The question is which of 11 crystals of four elements has an effective electron mass of 0.224 mₑ, within 0.030 mₑ. We calculate the effective electron mass one candidate at a time, with PBEsol in VASP 6.6.1. Earlier calculations give the minimum direct gap of each candidate, as listed below.

```
candidate           minimum direct gap (eV)
Na2HgSiO4 (C222_1)                     1.74
InB2PN2 (P3m1)                         0.33
YScIn2N4 (Pm)                          1.18
Ca2HgC3N6 (C2/m)                       1.86
Tl2AgBiCl6 (Fm-3m)                     1.99
CaMg2CdTe4 (Cm)                        1.78
Hf3Ti3N4O6 (Cm)                        2.06
AlGaAu2S4 (I-4)                        0.32
YGaInN3 (Cm)                           1.80
ScAl2Ga5O12 (R3)                       3.55
K2PdBr3Cl (Amm2)                       1.19
```

Earlier results for crystals of four elements show that those with a larger minimum direct gap mostly have a larger effective electron mass, and this guides the choice.

The first candidate is Ca2HgC3N6, and its effective electron mass comes out as 1.318 mₑ. Since the value is too high, we pick a candidate with a smaller minimum direct gap. That is AlGaAu2S4, at 0.32 eV, which yields 0.082 mₑ. If we draw a straight line through the last two results, the target falls at a minimum direct gap of roughly 0.50 eV. The closest candidate left is InB2PN2, at 0.33 eV, which yields 0.216 mₑ. That matches the target of 0.224 mₑ, so this crystal is the one sought.